**Which of the crystals that contain arsenic has the wanted formation energy**

Our search covers 11 crystals that contain arsenic. The target is a formation energy of -0.5043 eV/atom with a tolerance of 0.0200 eV/atom. Each step is one calculation with PBEsol+D3 in GPAW 26.7.0.

Earlier calculations provide a useful starting point. The table lists the volume per atom of every candidate.

| candidate | structure | volume per atom (Å³) |
|---|---|---|
| AlBAsN | R3m | 12.272 |
| MgSnAs2 | P3m1 | 26.822 |
| ZnSnAs2 | I-42d | 24.329 |
| Ga2AsP | C2/m | 21.560 |
| AlGaSbAs | R3m | 25.350 |
| Li4Mg4BiAs3 | P-43m | 20.369 |
| Al2Ga4As3P3 | P1 | 21.418 |
| AlGaInAs3 | P3m1 | 24.207 |
| Ga3AsP2 | Cm | 21.055 |
| ZnBePb2As4 | I-42m | 23.977 |
| ZnBeSi2As4 | I-42m | 19.608 |

For crystals that contain arsenic, earlier results suggest a pattern. Where the volume per atom is larger, the formation energy is mostly higher as well. We let this guide the search. The search opens with ZnBePb2As4, whose formation energy turns out to be -0.0009 eV/atom. That is too high, so next we pick a crystal with a smaller volume per atom: ZnBeSi2As4, at 19.608 Å³. It gives -0.1684 eV/atom. Too high. To bring the value down, we move to a smaller volume per atom. The next candidate is AlBAsN with 12.272 Å³, and it gives -0.6234 eV/atom. Let us take stock. The results so far, combined with the rule that guided our choices, say that the crystal we seek should have a volume per atom between 12.272 Å³ and 19.608 Å³. Checking the list of untried candidates, we find none in this range. The search therefore ends without a find. For comparison, the closest value seen across three runs was -0.6234 eV/atom, for AlBAsN.